# Tuning the mean nearest-neighbour distance of Pt (fcc) through the share of Pt replaced by Pd

The aim of this part of the work was to locate the share of Pt replaced by Pd for which the mean nearest-neighbour distance of Pt (fcc) equals 2.7660 Å within a tolerance of 0.0010 Å. The calculations were carried out with r2SCAN in VASP. Since runs are possible only at 0, 25, 50, 75 and 100 %, the answer is restricted to these values.

An initial calculation at 75 % yields 2.7687 Å. This value is too high, and since a single run does not show in which direction to proceed, a second calculation was performed at 50 %, giving 2.7700 Å. Since the change went the wrong way, the following run was placed on the opposite side, at 100 %. It gives 2.7660 Å. The result is thus within the tolerance, and the search concluded after three runs in total.